### A target electron affinity: choosing among sheets that contain bismuth

Suppose we need an electron affinity of 4.623 eV, within 0.020 eV, and have 9 sheets that contain bismuth to choose from. Using PBE+D4 in VASP, we calculate the electron affinity of one candidate after another. All structures had first been relaxed with a separate method, PBE+D3(BJ).

Each candidate's band gap is known from earlier calculations and is shown below.

```
candidate	form	band gap (eV)
Bi3SbTe6	single layer	0.920
Bi4Te3Se3	2 layers	0.536
BiSbTe3	single layer	0.886
BiSb3Te4Se2	single layer	0.700
BiSbS2I2	2 layers	1.525
Bi2Sb2Te3Se3	2 layers	0.361
BiBr3	2 layers	2.854
Bi2Te2Se	3 layers	0.373
BiSbSe2I2	2 layers	1.401
```

Earlier results for sheets that contain bismuth show that those with a larger band gap mostly have a smaller electron affinity. We use this to guide the choice. Candidate one is BiSbTe3, and its electron affinity is 4.227 eV. The result is below the target, so we move to a smaller band gap. The crystal Bi2Sb2Te3Se3, at 0.361 eV, gives 4.628 eV. That is close enough to the target of 4.623 eV, so this crystal is the answer.